A Debye temperature of 96 K, within 20 K, is the target for a search among 13 crystals of space group Cm. The calculations use PET-OMat-S in UPET, one candidate after another.

Earlier calculations give the mean nearest-neighbour distance of each candidate:

```
candidate       mean nearest-neighbour distance (Å)
ScAl2B5N8                                     1.661
Ga4BiSbAsP                                    2.504
Ni3Sn2BiSb                                    2.620
VMoSiGe3                                      2.640
AlIn4BAs5P                                    2.428
Mg3Cd3Te5Se                                   2.768
AlGa6In5Sb9As3                                2.652
AlGa3SbAs2P                                   2.474
Zn3Ga3Sb2AsS3                                 2.443
In3CuSn                                       3.005
W2PN3                                         1.740
Mg2Cd2TeSe3                                   2.650
WMo2C3                                        2.198
```

Among crystals of space group Cm, a larger mean nearest-neighbour distance has mostly gone with a lower Debye temperature in earlier results, and the search uses this as a guide.

Starting with VMoSiGe3, the result is 533 K.

The value is too high. With a larger mean nearest-neighbour distance of 3.005 Å, In3CuSn is next and gives 85 K.

This is the crystal that was looked for, and the search stops here.